**Finding the pressure at which PtRu (WC type) reaches a wanted lattice parameter a**

At which pressure does the lattice parameter a of PtRu (WC type) reach 2.7264 Å, within 0.0010 Å? We answer this with PBEsol calculations in Quantum ESPRESSO 7.5. Runs can be performed at 0, 2, 4, 6 and 8 GPa, but not at any intermediate setting.

A first run at 0 GPa gives 2.7389 Å.

So far the value is too high. We know that pressure usually shortens the lattice parameters, so the search continues with 4 GPa and obtains 2.7269 Å.

This is within the tolerance, so the search ends here after two runs.